We seek the pressure at which CrBr2 (C2/m) has a mean nearest-neighbour distance of 2.5340 Å, within 0.0010 Å. The answer comes from rVV10 calculations in the unnamed code. We can compute results at 0, 1.5, 3 and 6 GPa, and at no other setting.

We start at 0 GPa. The result is 2.5560 Å. The current result is too high. Because pressure usually brings the atoms closer together, the search turned to 3 GPa, which gave 2.5392 Å. This moved toward the target, but not far enough. We go further, to 6 GPa. The result is 2.5343 Å. This is within the tolerance, and the search ends.

The table shows the full set of runs in their original order.

| pressure (GPa) | mean nearest-neighbour distance (Å) |
|---|---|
| 0 | 2.5560 |
| 3 | 2.5392 |
| 6 | 2.5343 |